Finding the thickness of a hydrogen-capped film with (111) faces that gives C (diamond) a chosen ionisation energy

Using r2SCAN in VASP, we look for the thickness of a hydrogen-capped film with (111) faces that brings the ionisation energy of C (diamond) to 3.41 eV, within 0.02 eV. The runs can only be made at the following settings: 4.1, 10.3, 16.5 and 22.6 Å.

At 4.1 Å, the first run gives a value of 4.14 eV. The first run was made at an extreme setting, and the result was above the target. This leaves settings on one side only. We therefore try 10.3 Å next and obtain 3.60 eV. The value moved toward the target, though not far enough. So we continue to 22.6 Å, which gives 3.40 eV. This is within the tolerance, so the search ends after three runs.